At which pressure does the change in volume per atom of ScInSeO2 (P2/m) come to -12.484 %, within 0.500 %? PET-OMAD-S calculations in UPET 0.3.1 were used to find out. The available runs covered 5, 10, 15 and 20 GPa, and nothing in between or beyond.

The starting point was 5 GPa. The result was -5.321 %. Since the first run was already at the limit of the range and gave too high a value, the remaining settings all lay in one direction. 15 GPa was selected next. Result: -12.453 %. The result met the target of -12.484 % within the tolerance, so no further runs were made.